# Matching a wanted formation energy within crystals that contain hafnium

Using PBEsol in CP2K, we calculate the formation energy of 14 crystals that contain hafnium one after the other until one of them comes within 0.1000 eV/atom of -2.9263 eV/atom.

The table below gives the mean nearest-neighbour distance for each candidate, taken from earlier calculations.

| candidate | structure | mean nearest-neighbour distance (Å) |
|---|---|---|
| HfGa2MoO8 | Cm | 1.8792 |
| Hf2TaN | Cmmm | 2.1806 |
| HfTa3O8 | C2/m | 2.0157 |
| HfNb3O8 | C222 | 2.0209 |
| HfTiAl4 | F-43m | 2.7460 |
| HfTe | NiAs type | 2.8997 |
| Hf3SnO8 | Amm2 | 2.0407 |
| Mg2ZrHfO6 | I4/m | 2.0954 |
| HfO2 | rutile | 2.0672 |
| HfTi2NiSi4 | Pm | 2.4214 |
| Hf2Ti2CN3 | R3m | 2.1795 |
| ZrHf2TiN4 | P2/m | 2.2119 |
| HfSi2 | P6/mmm | 2.5224 |
| ZrHfTiSiO8 | I-4 | 1.8226 |

In crystals that contain hafnium, as earlier results show, the formation energy is mostly higher when the mean nearest-neighbour distance is larger. This served as our guide in the search. We start with HfTiAl4, which gives -0.3729 eV/atom. To bring the value down, we take HfO2, which has a smaller mean nearest-neighbour distance (2.0672 Å). This gives -3.6770 eV/atom. A linear estimate from the last two results gives a mean nearest-neighbour distance of about 2.2214 Å. The closest remaining candidate is ZrHf2TiN4, at 2.2119 Å. It gives -1.9882 eV/atom. The next candidate is chosen with a straight line through the last two results, which meets the target at a mean nearest-neighbour distance of about 2.1315 Å. This is closest to Mg2ZrHfO6 (2.0954 Å), which gives -2.9138 eV/atom. This crystal is the one the search was after. Finding it took four runs in total.